The question addressed is which of 13 films that contain sulfur has an ionisation energy of 4.27 eV, within 0.06 eV. The ionisation energy is calculated one candidate at a time with PBE in VASP 6.6.1. Earlier calculations provide the mean nearest-neighbour distance of every candidate, as shown below.

| candidate | crystal structure | film | mean nearest-neighbour distance (Å) |
|---|---|---|---|
| Pb5Se4S(010) | Immm | 12.4 Å | 2.8694 |
| ZrSeS(110) | Imma | 10.7 Å | 2.5281 |
| Cd3TeSeS(010) | Imm2 | 8.9 Å | 2.6201 |
| Zn4CdSeS4(11-20) | R3m | 3.9 Å | 2.3040 |
| ScCuS2(11-20) | P3m1 | 3.8 Å | 2.3027 |
| GeSnTeS(11-20) | R3m | 4.2 Å | 2.5976 |
| ZnHgTeS(11-20) | P3m1 | 6.5 Å | 2.4335 |
| BaS(001) | rock salt | 16.1 Å | 3.1570 |
| K2TaAgS4(010) | Fddd | 10.1 Å | 2.5455 |
| Zn3Cd2TeS4(11-20) | R3m | 8.1 Å | 2.3925 |
| Pb2SeS(11-20) | R-3m | 4.3 Å | 2.7629 |
| BaAg2S2(11-20) | P-3m1 | 8.8 Å | 2.6645 |
| NaMo3S3(0001) | P6_3/m | 8.9 Å | 2.5438 |

The selection is guided by a trend seen in earlier results for films that contain sulfur: where the mean nearest-neighbour distance is larger, the ionisation energy is mostly lower.

A first calculation was made for Pb2SeS(11-20), giving 4.83 eV. The last result lies above the target, which points to a crystal with a larger mean nearest-neighbour distance. Pb5Se4S(010), at 2.8694 Å, produces 4.52 eV. Since the result was too high, BaS(001) was chosen next for its larger mean nearest-neighbour distance of 3.1570 Å. A value of 4.24 eV was obtained. With this result, the crystal sought is identified, and the search is stopped.